Among 14 crystals that contain mercury, we seek one whose minimum direct gap equals 0.85 eV within 0.08 eV. The minimum direct gap is computed with r2SCAN in VASP 6.6.1, for a single candidate per run. Before the search, the mean atomic mass of each candidate is available. The values are these:

```
candidate    structure  mean atomic mass (u)
MgCd2Hg3Se6       P3m1                 110.4
HfCuAgHgS4         I-4                  84.8
AlAgHg2S4        I-42m                  83.0
KHgO              C2/m                  85.2
Cd5HgTe3Se3         Cm                 115.2
Cd2HgTe2S         Imm2                 118.8
Ba2HgB2O6         R-3m                  53.9
Na2HgSiO4       C222_1                  42.3
MgHgTeSe          P3m1                 107.9
Zn2HgTe2Se        P3m1                 110.9
HgSe            P3_221                 139.8
Mg2HgTe2S         P3m1                  89.4
HgPb2B2O6         R-3m                  66.6
Cd2HgC3N6         C2/m                  45.5
```

For crystals that contain mercury, earlier results indicate that the minimum direct gap is mostly smaller when the mean atomic mass is higher. The next candidate is chosen with this in mind.

For Cd2HgC3N6, the first candidate, the minimum direct gap is 1.83 eV. That is too high, so a crystal with a higher mean atomic mass is next: AlAgHg2S4, with a mean atomic mass of 83.0 u. It gives 0.90 eV. Hence this crystal is the one we set out to find, and the search ends.